# Finding the share of P replaced by Sb at which GaAlP2 (P3m1) has a desired density

The aim was to find the share of P replaced by Sb at which GaAlP2 (P3m1) attained a density of 3.285 g/cm³ within 0.080 g/cm³. Calculations were performed with PBEsol in VASP. Only the settings 0, 25, 50, 75 and 100 % were available for the calculations.

A first calculation was performed at 25 % and yielded 3.803 g/cm³. The result exceeded the target. Since one run could not indicate the direction, a further run followed at 0 %, which gave 3.247 g/cm³. The target of 3.285 g/cm³ was thus met within the tolerance, and no further runs were made. Interpolating between the runs gave about 1.7 % as the setting for exactly 3.285 g/cm³.